## Finding the pressure at which Bi2SeO2 (I4/mmm) reaches a target band gap

Question: at which pressure does the band gap of Bi2SeO2 (I4/mmm) reach 0.441 eV, within 0.010 eV? Calculations with PBE in CP2K answer it. Runs are possible only at 0, 1.5, 3 and 4.5 GPa.

A run at 0 GPa opens the search with 0.316 eV. The first run uses the setting at one end of the range and gives a value that is too low. Only settings on one side remain, so 1.5 GPa comes next. It gives 0.369 eV. A straight line through the last two results puts the target at roughly 3.5 GPa. At 3 GPa, the nearest setting available, the value is 0.420 eV. The last step helped but did not go far enough. We push on to 4.5 GPa, which gives 0.469 eV. No setting reaches 0.441 eV within the tolerance. 3 GPa and 4.5 GPa are neighbours, and their results bracket the target, but neither lies within the tolerance. The closest is 3 GPa, with 0.420 eV. A straight line between the two results reaches 0.441 eV at about 3.6 GPa.

In order of execution, the runs are as follows.

```
pressure (GPa)  band gap (eV)
0                       0.316
1.5                     0.369
3                       0.420
4.5                     0.469
```